The question here is which biaxial strain in the (001) plane gives ZrHfO4 (Pc) a minimum direct gap of 4.096 eV, within 0.003 eV. We calculate the minimum direct gap with PBEsol, using CP2K. Before these calculations, we relax the crystal structures with r2SCAN. For this question, the available settings are -1.6, -0.8, 0, +0.8 and +1.6 %, and we cannot compute any values in between.

The first run, at 0 %, gives 4.075 eV. The value lies below the target. Since a single run does not tell us the direction, we try +1.6 % next and obtain 3.974 eV. The last step goes in the wrong direction, so we try −1.6 %, on the other side. This gives 4.105 eV.

The runs at −1.6 % and 0 % fall on opposite sides of the target. We try −0.8 % in between and get 4.097 eV. The result falls within the tolerance, so no further run is needed. If we interpolate between the runs, we find that exactly 4.096 eV lies at about −0.764 %.